At which strain along [001] under uniaxial stress does the volume per atom of Ba2TiSnO6 (Pmm2) attain 14.203 Å³, within a tolerance of 0.006 Å³? This question is addressed by PBE calculations in SIESTA 5.4.2. The available runs are restricted to settings of 0, +0.5, +1 and +1.5 %.

A first calculation is made at 0 %, giving 14.160 Å³.

The value obtained so far is too low. Since stretching a crystal usually gives it more volume, the next run used +0.5 %, which gave 14.203 Å³. This falls within the tolerance, and the search is accordingly concluded.